The volume per atom of ZrAlCu (Imma) as a function of strain along [010] under uniaxial stress

We searched for the strain along [010] under uniaxial stress that brought the volume per atom of ZrAlCu (Imma) to 15.933 Å³, to within 0.030 Å³, using PET-OMAD-S calculations in UPET. Only a fixed set of settings was available for the simulations: -3, -1.5, 0, +1.5 and +3 %.

Starting at 0 %, the calculation returned 15.878 Å³. With the current value too low, the search drew on a basic fact: stretching a crystal usually gives it more volume. Following it, the next run was made at +1.5 % and gave 16.011 Å³. Although 15.933 Å³ fell between the values for 0 % and +1.5 %, neither was within the tolerance, and no setting lay between them. 0 % was the closer, giving 15.878 Å³. A straight-line estimate between the pair placed the target at about +0.6 %.